A substitution energy to order: choosing from silicon-doped crystals

My aim was a crystal with a substitution energy of -0.973 eV, within 0.100 eV, chosen from 16 silicon-doped crystals. I calculated each candidate's substitution energy in turn with PBEsol in the unnamed plane-wave code.

Here is the change in volume per atom of each candidate, as found in earlier calculations.

| candidate | crystal structure | defect | change in volume (%) |
|---|---|---|---|
| GaAl3N4 | Pm | Si-doped, cell of 32 atoms | 0.18 |
| Al2In5P7 | R3m | Si-doped, cell of 42 atoms | -0.22 |
| AlCu | C2/m | Si-doped, cell of 30 atoms | -0.52 |
| Zn2Ni2SbAs | P4mm | Si-doped, cell of 24 atoms | 1.49 |
| CdGeP2 | I-42d | Si-doped, cell of 32 atoms | 0.46 |
| Sn | diamond | Si-doped, cell of 32 atoms | -1.62 |
| Sc5InN6 | C2/m | Si-doped, cell of 24 atoms | 6.02 |
| AlGa2In3N6 | Cm | Si-doped, cell of 36 atoms | -0.60 |
| BaIn2O4 | P2_1/m | Si-doped, cell of 28 atoms | -1.82 |
| V3Ge | Pm-3n | Si-doped, cell of 32 atoms | -0.43 |
| Al3Ni | Cmmm | Si-doped, cell of 32 atoms | -0.63 |
| Sc2AlGaO6 | R3 | Si-doped, cell of 40 atoms | -1.00 |
| AlGa10InAs2P10 | P1 | Si-doped, cell of 24 atoms | 0.56 |
| In2CS | P3m1 | Si-doped, +1% biaxial strain in the (0001) plane, cell of 36 atoms | -0.55 |
| Ga4CdO7 | C2/c | Si-doped, cell of 24 atoms | -0.16 |
| Ga4FeCo3 | P4/mmm | Si-doped, cell of 32 atoms | -0.72 |

For silicon-doped crystals, earlier results show a clear tendency: a larger change in volume per atom mostly comes with a higher substitution energy. I let this guide the choice.

1. The first candidate is Si-doped AlGa2In3N6, and its substitution energy comes out as -0.789 eV.
2. Since the value is too high, I chose Si-doped Ga4FeCo3, with a change in volume per atom of -0.72 %, which is smaller. The result is -0.820 eV.
3. That is too high, so next comes a crystal with a smaller change in volume per atom: Si-doped Sc2AlGaO6, with -1.00 %. It gives 0.161 eV.
4. That step with Si-doped Sc2AlGaO6 took me further from the target, which shows that the change in volume per atom is not everything. The search goes on. Since the value is too high, I chose Si-doped BaIn2O4, with a change in volume per atom of -1.82 %, which is smaller. The result is -0.912 eV.

That meets the target of -0.973 eV, so this crystal is the one.